For TaNbCN (Pmm2), we look for the biaxial strain in the (010) plane that gives a volume per atom of 11.206 Å³ within 0.040 Å³. The volume per atom is calculated with PBEsol, using Quantum ESPRESSO. The available settings are -1.2, 0, +1.2 and +2.4 %. Values between them cannot be run.

Starting at 0 %, the calculation gives 10.946 Å³. At this point the result is too low. It is known that stretching a crystal usually gives it more volume. Applying this, the next setting is +2.4 %, and the run gives 11.330 Å³. A straight line through the last two runs reaches the target at about +1.6 %. The nearest available setting is +1.2 %, and it gives 11.137 Å³. The search ends without a match. The target of 11.206 Å³ lies between the results for the neighbouring settings +1.2 % and +2.4 %, but neither result is within the tolerance. The closer of the two is +1.2 %, with 11.137 Å³. A straight line between the two results reaches the target at about +1.6 %.